Finding the share of Sb replaced by As that gives Al5InSb6 (Pm) a chosen lattice parameter a

The question here is at which share of Sb replaced by As the lattice parameter a of Al5InSb6 (Pm) reaches 7.541 Å, to within 0.030 Å. We answer it with r2SCAN calculations in VASP. Only a fixed set of settings is available for the runs, namely 0, 16.7, 66.7, 83.3 and 100 %.

At 100 %, the starting point, the calculation yields 7.035 Å. We started at the edge of the range of settings. That result was too low, which left only the settings on one side as candidates. Of these, 66.7 % came next, with a result of 7.234 Å. A linear estimate from the last two runs puts the target at roughly 15 %. The nearest setting available is 16.7 %, and the run there yields 7.547 Å. That is close enough to the target of 7.541 Å, and no further runs were needed. In total the search took three runs.